## Search over number of layers for a chosen minimum direct gap in Ge2SeS (Pmc2_1)

Aim: find the number of layers at which Ge2SeS (Pmc2_1) has a minimum direct gap of 1.00 eV, within 0.02 eV. Calculations with rVV10 in the unnamed code. Only the following settings are open for runs: 1, 2, 3 and 4 layers.

Initial setting 3 layers. Result: 1.14 eV. Result too high, direction unknown from one point. Run at 4 layers gives 0.99 eV. The target was 1.00 eV, and this result is within tolerance. Done.